**Choice of biaxial strain in the (0001) plane for a target mean nearest-neighbour distance of MgZnO2 (P3m1)**

For MgZnO2 (P3m1), the biaxial strain in the (0001) plane giving a mean nearest-neighbour distance of 1.984 Å (within 0.002 Å) is determined by PBE calculations in Quantum ESPRESSO. Only the settings -1.5, 0, +1.5 and +3 % are accessible to the calculations.

The run at 0 % comes first and gives 1.995 Å.

The current value is too high, and stretching a crystal usually moves its atoms apart. The search therefore moves to -1.5 %, which yields 1.983 Å.

The result meets the target of 1.984 Å within tolerance, so the search stops here, after two runs.